The task is to find the biaxial strain in the (001) plane that brings the strain normal to the plane of ZrHf2TiN4 (Pmm2) to 0.74 %, within 0.10 %. Each run uses PET-MAD-S 1.6 in UPET 0.3.1. Runs are possible at -2, -1, +1 and +2 % only.

Starting at +2 %, the calculation gives -1.31 %. So far the result is too low, and a crystal that is stretched in a plane usually gets thinner across it. The next run therefore uses -1 % and yields 0.70 %. This lies within the tolerance, so the search stops here.